Which of 15 crystals of three elements has a minimum direct gap of 3.1 eV, within 0.1 eV? The minimum direct gap is determined for one candidate at a time with VASP using SCAN. The geometries entering these calculations stem from an earlier relaxation with PBEsol. For all candidates the mean atomic mass is available in advance, as the following table shows.

| candidate | structure | mean atomic mass (u) |
|---|---|---|
| HfW2O6 | C2 | 71.4 |
| LiZnSb | P6_3mc | 64.7 |
| AlGa5N6 | P31m | 38.3 |
| Sc5InN6 | C2/m | 35.3 |
| Bi2SeO2 | I4/mmm | 105.8 |
| GaIn3P4 | P3m1 | 67.3 |
| ScGaN2 | P-6m2 | 35.7 |
| AlGa5Sb6 | P31m | 92.2 |
| W3MoO12 | I4mm | 52.5 |
| Na2Zn2S3 | P2_1/c | 39.0 |
| LiNbO3 | R-3c | 29.6 |
| Si14SnPb | P-42m | 44.9 |
| MgZnO2 | P3m1 | 30.4 |
| ScInN2 | R3m | 46.9 |
| GaInN2 | Cm | 53.1 |

Among crystals of three elements, earlier results indicate that a higher mean atomic mass mostly goes together with a smaller minimum direct gap, which served as a guide in selecting the next candidate.

Calculated first, ScGaN2 has a minimum direct gap of 0.8 eV.

As the result falls short of the target, the search turns to a crystal with a lower mean atomic mass, namely LiNbO3 (29.6 u), and obtains 3.1 eV.

The crystal thus satisfies the requirement, and the search concluded after two runs.